The task is to find the biaxial strain in the (0001) plane at which GeBiSb3Te7 (P3m1) has a volume per atom of 32.22 Å³, within 0.04 Å³. The runs use r2SCAN+rVV10 in VASP 6.6.1. The set of possible settings is fixed. It consists of -1.5, -0.75, 0, +0.75 and +1.5 %.

At -0.75 %, the first run gives 32.00 Å³. Because stretching a crystal usually gives it more volume and the current value is too low, the next setting to try is +0.75 %. This yields 32.42 Å³. Draw a straight line through the last two results. It meets the target at roughly +0.04 %. Next run: 0 %, giving 32.22 Å³. That meets the tolerance, and the search stops after three runs.